Reaching a wanted maximum zone-centre vibration frequency in Nb4N5 (I4/m) by adjusting the share of N replaced by C

For Nb4N5 (I4/m), we look for the share of N replaced by C that brings the maximum zone-centre vibration frequency to 757.82 cm⁻¹, allowing a deviation of 4.00 cm⁻¹, and we do so by running PET-OMAD-S calculations in UPET. The only settings at which we can run the calculation are 20, 60, 80 and 100 %.

Our first run is made at 60 % and returns 724.68 cm⁻¹.

Since the result is too low and one point does not reveal the direction, we try 20 % next and obtain 755.55 cm⁻¹. That falls within the tolerance, so no further runs are needed, and the search is complete after two runs.